## Choosing among crystals that contain sulfur by their densities of states near the Fermi level

Among 10 crystals that contain sulfur, we look for one with a density of states near the Fermi level within 0.03 states/eV per atom of 0.28 states/eV per atom. Calculations with r2SCAN+D3(BJ) in the unnamed plane-wave code are run for one candidate at a time. These calculations use structures that had already been relaxed with PBE+D3(BJ). We already know the mean atomic mass of each candidate. The values are these:

| candidate | structure | mean atomic mass (u) |
|---|---|---|
| VWS4 | P-6m2 | 60.5 |
| HfTaSe3S | Cm | 104.7 |
| TiReTe2S2 | P-6m2 | 92.2 |
| TaSeS | P2_1/m | 97.3 |
| HfVS4 | C2/m | 59.6 |
| VMoTe2S2 | P3m1 | 77.7 |
| TaReTe2S2 | P-6m2 | 114.4 |
| ZrReTe2S2 | P-6m2 | 99.5 |
| ReWTe2S2 | P-6m2 | 114.9 |
| VSn2S6 | P-3m1 | 53.4 |

Among crystals that contain sulfur, a higher mean atomic mass mostly goes with a higher density of states near the Fermi level, according to earlier results. We use this to choose the next candidate. Our first choice is HfTaSe3S, and its density of states near the Fermi level is 0.32 states/eV per atom. This is too high, so the next candidate should have a lower mean atomic mass: ZrReTe2S2, with 99.5 u. It gives 0.82 states/eV per atom. Contrary to expectation, the result for ZrReTe2S2 lies further from the target. The mean atomic mass is only a rough guide, and we continue. Since the value is too high, we choose HfVS4, whose mean atomic mass is lower, at 59.6 u. Its result is 0.32 states/eV per atom. A linear estimate based on the last two results points to a mean atomic mass of about 56.4 u. We take VSn2S6, whose mean atomic mass of 53.4 u is closest among those left, and get 0.29 states/eV per atom. Since this result lies within the tolerance, this crystal is the one sought.